The question is which of 10 crystals that contain germanium has a longitudinal speed of sound within 0.200 km/s of 3.238 km/s. SevenNet-0 calculations in SevenNet are done for one candidate at a time.

The following table gives the volume per atom of every candidate. These values come from earlier calculations.

```
candidate,structure,volume per atom (Å³)
CoPtSiGe,Pmn2_1,14.24
GeSn2Pb,Pmm2,35.39
Ge4Te2SeS,C2/m,24.35
CoGe2,fluorite,15.22
GeO2,rutile,9.75
Si2GeSnO8,Pmmm,9.64
Ni2PdPtGe4,Pm,15.11
GeSn,zinc blende,30.00
TiSi2GeN4O2,P1,13.56
Si7Ge4Sn,Cm,22.56
```

The choice was guided by earlier results for crystals that contain germanium, in which a larger volume per atom mostly comes with a lower longitudinal speed of sound.

1. Ge4Te2SeS is calculated first. Its longitudinal speed of sound is 4.394 km/s.
2. The value is above the target, and GeSn, with a larger volume per atom of 30.00 Å³, is tried next. It gives 3.273 km/s.

The search ends here, as this crystal fits the target. In total, two runs were made.